## Share of Ta replaced by Nb needed for TaNO (C2/m) to reach a target lattice parameter b

The objective was a lattice parameter b of 3.852 Å (tolerance 0.001 Å) for TaNO (C2/m), adjusted through the share of Ta replaced by Nb. Runs were done in VASP with PBEsol. No runs could be made outside the settings 0, 25, 75 and 100 %.

At 0 %, the initial run yielded 3.866 Å. Since the first run was already at the limit of the range and gave too high a value, the remaining settings all lay in one direction. 25 % was selected next. Result: 3.863 Å. Moving further in the same direction, a run at 75 % yielded 3.852 Å. This was within the tolerance, and the search ended after three runs.

The runs described above are listed below in the order in which they were carried out.

| share replaced (%) | b (Å) |
|---|---|
| 0 | 3.866 |
| 25 | 3.863 |
| 75 | 3.852 |